## Matching a target density within crystals of space group Fmm2 that contain phosphorus

Goal: among 13 crystals of space group Fmm2 that contain phosphorus, find one whose density is 4.2 g/cm³, allowing 0.1 g/cm³ either way. We run PET-OMat-S in UPET 0.3.1 for one candidate at a time. For each candidate the mean atomic mass is already available:

```
candidate      mean atomic mass (u)
Al3InAs2P2                    50.94
Cu2GeP2Cl2                    47.51
Ga2In2AsP3                    67.12
Mg6SbAs2P                     44.84
In8AsP7                       75.64
AlIn3As2P2                    72.90
Ga4In4Sb5AsP2                 92.74
Al2Ga5InSb2P6                 59.17
Ga4In4SbAs5P2                 81.03
Na4P3C4N                      20.58
Al2B2P3N                      22.81
Al6Ag2As3PTe4                 71.49
In2B2SbP3                     58.24
```

In earlier results for crystals of space group Fmm2 that contain phosphorus, the crystals with a higher density were mostly the ones with a higher mean atomic mass, so we use the mean atomic mass to guide the search.

First up is Ga4In4SbAs5P2, with a density of 5.1 g/cm³. That is too high, so we pick a crystal with a lower mean atomic mass next: Al2Ga5InSb2P6, whose mean atomic mass is 59.17 u. It gives 4.2 g/cm³. So this crystal matches within the tolerance, and the search stops here.